The aim is to find which of 15 crystals of three elements has an extinction coefficient at 193 nm of 1.4, within 0.1. The extinction coefficient at 193 nm is calculated for one candidate at a time with HSE06 in VASP 6.6.1.

For each candidate, the band gap was already available from earlier calculations:

| candidate | structure | band gap (eV) |
|---|---|---|
| Zn2SiO4 | I-42d | 4.69 |
| Sc3GaN4 | P-43m | 3.29 |
| SrSnO3 | Imma | 3.49 |
| Mg5ZnO6 | P-6m2 | 4.38 |
| LiVO3 | R-3 | 4.17 |
| Zn2GeO4 | I-42d | 3.86 |
| Li3TaO4 | I-43m | 6.08 |
| Si5SnN8 | Pm | 4.65 |
| Mg2ZnAs2 | P3m1 | 1.05 |
| Li3NbO4 | I-43m | 5.65 |
| Mg4Se3O | Pm-3m | 2.49 |
| TiGeO4 | I-4 | 6.21 |
| CaHF | P4_222 | 4.64 |
| Li3BiO4 | I-43m | 2.87 |
| CaHF | half-Heusler | 6.18 |

The choice was guided by earlier results for crystals of three elements, among which those with a larger band gap mostly have a lower extinction coefficient at 193 nm. Li3TaO4 is calculated first, with a result of 0.1. This is too low, so a crystal with a smaller band gap is next: SrSnO3, whose band gap is 3.49 eV. It gives 0.2. The result is below the target, so we choose a crystal with a smaller band gap, namely Mg2ZnAs2 (1.05 eV). It gives 2.7. From a straight line through the last two results, the target should lie at a band gap of about 2.32 eV. Mg4Se3O, at 2.49 eV, is the nearest of those left and gives 1.4. This crystal meets the target within the tolerance, which ended the search after four runs.